The task was to identify which of 10 crystals that contain tin has a transverse speed of sound of 6.44 km/s within 0.20 km/s. The transverse speed of sound was computed successively for individual candidates with PBEsol in VASP 6.6.1.

The following table gives the known mean atomic mass of each candidate.

<table>
<tr><th>candidate</th><th>mean atomic mass (u)</th></tr>
<tr><td>CuAg5Sn2 (Pmm2)</td><td>105.04</td></tr>
<tr><td>SnPb4Se3S2 (R-3m)</td><td>124.85</td></tr>
<tr><td>Si7SnC8 (F-43m)</td><td>25.71</td></tr>
<tr><td>Sn4TeSeS6 (R3m)</td><td>72.81</td></tr>
<tr><td>MnRu2Sn (Heusler)</td><td>93.95</td></tr>
<tr><td>Si5GeSn2 (P-42m)</td><td>56.31</td></tr>
<tr><td>CdSnO3 (R-3)</td><td>55.82</td></tr>
<tr><td>SiGeSnO6 (P1)</td><td>35.05</td></tr>
<tr><td>Si4SnC5 (I-4)</td><td>29.11</td></tr>
<tr><td>SrAlSn (P-6m2)</td><td>77.77</td></tr>
</table>

Earlier results establish a tendency within crystals that contain tin: those with a higher mean atomic mass mostly have a lower transverse speed of sound. The candidates were chosen with this in mind.

For SiGeSnO6, the first candidate, the calculation yields 2.09 km/s. The value lies below the target. The next candidate, Si7SnC8, has a lower mean atomic mass of 25.71 u and gives 6.48 km/s. The result lies within the tolerance, and this crystal is therefore the one sought.